Adjustment of the shear strain between [001] and [010] for a chosen band gap of Si3Sn2 (C2/m)

The question here is at which shear strain between [001] and [010] the band gap of Si3Sn2 (C2/m) reaches 0.378 eV, within 0.005 eV. I answered it with r2SCAN calculations in GPAW 26.7.0. I could run the calculations only at the following settings: 0, +1.2, +2.4 and +3.6 %.

I began at +1.2 %, which gave 0.417 eV.

Too high a value and no indication of direction led to a second run, at +2.4 %, which yielded 0.381 eV.

With this value inside the tolerance, I ended the search, having made two runs.